# The share of Pb replaced by Sn at which PbSe (rock salt) reaches a target volume per atom

We want to find the share of Pb replaced by Sn at which the volume per atom of PbSe (rock salt) reaches 28.883 Å³, within 0.100 Å³. We answer this with calculations using PBE in GPAW. The runs are limited to 0, 25, 50, 75 and 100 %.

At 100 %, the first run gives 27.620 Å³.

The search started at one end of the range, and the result was too low. That leaves only the settings on one side. I chose 50 % for the next run. The result was 28.863 Å³. This is within the tolerance, and the search is finished.